For NbVNi6 (C2/m), we want the strain along [001] under uniaxial stress that gives a transverse strain of 0.4 % within 0.1 %. Calculations with PBEsol in VASP settle this. Runs are possible only at the following settings: -2, -1, +1 and +2 %.

At +2 %, the first result is -0.7 %. So far the result is too low, and a crystal that is stretched in one direction usually shrinks across it. That points to -1 % as the next setting. It gives 0.4 %. That is close enough to the target of 0.4 %, and the search stops.